### Identification of a crystal with a specified Debye temperature among crystals with the antifluorite structure

It is asked which of 10 crystals with the antifluorite structure has a Debye temperature of 319.5 K, within 8.0 K. The Debye temperature is calculated with SevenNet-0 in SevenNet for one candidate at a time. The table below lists the known mean atomic mass of each candidate.

```
candidate,mean atomic mass (u)
Cu2Ge,67
Mg2Ge,40
Mg2Si,26
Mg2Sn,56
Al2Au,84
Pd2Si,80
Fe2Ni,57
Al2Cu,39
Mg2Pb,85
K2O,31
```

The selection makes use of the observation, from earlier results for crystals with the antifluorite structure, that a higher mean atomic mass is mostly accompanied by a lower Debye temperature.

A value of 198.3 K results for Al2Au, the first candidate. Since the value falls short of the target, a candidate with a lower mean atomic mass is chosen, namely Mg2Sn (56 u). The calculation yields 232.0 K. The value is too low. The next candidate is therefore K2O, whose mean atomic mass is lower, at 31 u, and for which 294.3 K is obtained. To raise the result, a crystal with a lower mean atomic mass is required, and Mg2Si, with 26 u, is selected. It gives 397.9 K. For a target of 319.5 K, the results and the rule of the search point to a mean atomic mass between 26 u and 31 u. None of the candidates not yet computed has a mean atomic mass in this range, and the search was therefore concluded after four runs. The closest result was that of K2O, at 294.3 K.